We are given 11 crystals that contain tantalum and wish to find one whose density lies within 0.40 g/cm³ of 5.85 g/cm³. The density is computed for a single candidate at a time, with r2SCAN in GPAW 26.7.0. The mean atomic mass of each candidate is already known and is given in the table below.

| candidate | structure | mean atomic mass (u) |
|---|---|---|
| Ta2VMoC2 | P3m1 | 88.8 |
| Zr2TaN3 | I4/mmm | 67.6 |
| TaAl10W | P312 | 52.9 |
| Ta5MoC6 | C2/m | 89.4 |
| Ta2WC3 | P-3m1 | 97.0 |
| NaTaO3 | Fd-3m | 50.4 |
| YTaGa3Ag3 | P-4m2 | 100.3 |
| ZrTaWN3 | P3m1 | 83.0 |
| Ta3Nb | Cmmm | 158.9 |
| TaV2 | cubic Laves | 94.3 |
| TaNbW2 | Pmmm | 160.4 |

For crystals that contain tantalum, earlier results indicate that the density is mostly higher where the mean atomic mass is higher. We let this steer the search. For the first candidate, Zr2TaN3, we obtain a density of 9.74 g/cm³. Too high, so a lower mean atomic mass is wanted. We take NaTaO3 (50.4 u), which yields 5.94 g/cm³. So this is the crystal we were seeking, and no further candidates need be examined.